The task here is to find the biaxial strain in the (11-20) plane at which the mean nearest-neighbour distance of Zn2Cd3Se5 (R3m) comes to 2.5217 Å, within 0.0007 Å. We answer it by calculation with Stillinger-Weber in LAMMPS 22 Jul 2025. Only a discrete set of settings can be examined here, namely 0, +0.5, +1 and +1.5 %.

The search starts at +1 %, where the calculation gives 2.5312 Å.

It helps here to recall that stretching a crystal usually moves its atoms apart. The value obtained so far is too high, so the next run uses 0 %, on the side this indicates, and yields 2.5216 Å. That is within the tolerance, and the search stops here.